At which biaxial strain in the (001) plane does the mean nearest-neighbour distance of Cs2GeCl6 (Fm-3m) come to 2.5979 Å, within 0.0010 Å? This is found out here by a series of calculations with PET-MAD-S 1.6, carried out in UPET 0.3.1. Runs are restricted to a fixed set of settings, namely -2.25, -1.5, -0.75 and 0 %.

The search is started at 0 %, where 2.6170 Å is obtained. A value that is too high has been obtained. As stretching a crystal usually moves its atoms apart, the next run is made at -1.5 %. This run yields 2.6045 Å. A linear estimate from the last two runs puts the target at about -2.29 %. Since the nearest setting that can be used is -2.25 %, the next run is made there. It gives 2.5980 Å. The result is close enough to the target, 2.5979 Å, and no further runs are needed. In total, three runs were made.

All runs described above are listed in the table below, in the order in which they were made.

```
strain (%)  mean nearest-neighbour distance (Å)
0                                        2.6170
-1.5                                     2.6045
-2.25                                    2.5980
```